We seek the thickness of a film with (001) faces that brings the minimum direct gap of NaH (rock salt) to 4.011 eV. The tolerance is 0.030 eV. Calculations use PBEsol in Quantum ESPRESSO 7.5. Calculations are available only at 7.2, 12, 16.8 and 21.6 Å.

At 7.2 Å, the result is 4.291 eV.

The search began at an end of the available settings. That result exceeds the target. The next candidate is 12 Å, on the only side left. It yields 3.998 eV. This value is close enough to 4.011 eV. The search is complete after two runs.